Determination of the share of Sn replaced by Nb that gives SnS2 (single layer) a specified mean nearest-neighbour distance

Calculations with PBEsol in the unnamed code are used to find the share of Sn replaced by Nb that brings the mean nearest-neighbour distance of SnS2 (single layer) to 2.5690 Å within 0.0050 Å. Only the following settings can be evaluated: 0, 25, 50, 75 and 100 %.

The starting point is 75 %. The result there is 2.4736 Å.
This is below the target. As a single run does not show in which direction to move, a second run is made at 50 %. It gives 2.4857 Å.
The last step went in the right direction but not far enough. The next run, at 25 %, gives 2.5155 Å.
Moving in the same direction, a run is made at 0 %, since the previous step fell short. It gives 2.5698 Å.
The result agrees with the target of 2.5690 Å within the tolerance, so no further runs are needed.
An interpolation between the runs places the exact value of 2.5690 Å at approximately 0.4 %.